We calculate the in-plane stress of Pd4Se3S5 (R3) with PET-OMAD-S in UPET at several values of the biaxial strain in the (0001) plane until it equals 1.601 GPa within 0.200 GPa. Runs can be made at -1.6, -0.8, +0.8 and +1.6 % only.

Start at +0.8 %, which gives 0.904 GPa.

Value too low. Since more stretching needs more tensile stress, next: +1.6 %, giving 1.740 GPa.

This meets the target: +1.6 % gives 1.740 GPa, after two runs.